The task for La4FeCuO8 (Cmmm) is to find the biaxial strain in the (010) plane that brings its mean nearest-neighbour distance to 2.2024 Å, within 0.0020 Å, using PET-OMat-S calculations in UPET. Runs can be done at -1.6, -0.8, 0, +0.8 and +1.6 % only.

Run 1, at 0 %, comes out at 2.2269 Å. Because stretching a crystal usually moves its atoms apart, a value that is too high means stepping toward -1.6 %. Result: 2.2019 Å.

That is within tolerance, so the search stops here. For the record, interpolating between the runs puts exactly 2.2024 Å near -1.568 %.